## Locating a target maximum atomic spin moment within sheets that contain selenium

The question is which of 8 sheets that contain selenium has a maximum atomic spin moment equal to 1.949 μB to within 0.080 μB. Candidates are calculated one after another with LDA, using GPAW. Structural relaxation was performed separately, with PBE+D3(BJ).

Table: density of states near the Fermi level of each candidate, taken from earlier calculations.

\begin{tabular}{lrr}
\hline
candidate & form & DOS within 0.2 eV of the Fermi level (states/eV per atom) \\
\hline
Hf2VSe6 & single layer & 0.532 \\
VSnSe4 & single layer & 0.447 \\
TiVTe2Se2 & 2 layers & 0.671 \\
VSe2 & 3 layers & 0.761 \\
VPtSe3S & 2 layers & 0.500 \\
MnFeTeSe & single layer & 0.766 \\
Cr2SeS2 & parallel, S over Cr & 0.810 \\
ZrVTe2Se2 & 2 layers & 0.608 \\
\hline
\end{tabular}

For sheets that contain selenium, earlier results indicate that density of states near the Fermi level and maximum atomic spin moment mostly rise together: a higher density of states near the Fermi level goes with a larger maximum atomic spin moment. This relation is used to select candidates. The first candidate is VPtSe3S. Its maximum atomic spin moment is 0.848 μB. Below target. Selecting a higher density of states near the Fermi level: TiVTe2Se2, density of states near the Fermi level 0.671 states/eV per atom, result 0.882 μB. Since the value falls short of the target, the search moves to a higher density of states near the Fermi level. Cr2SeS2, at 0.810 states/eV per atom, gives 1.921 μB. This crystal meets the criterion, which concludes the search.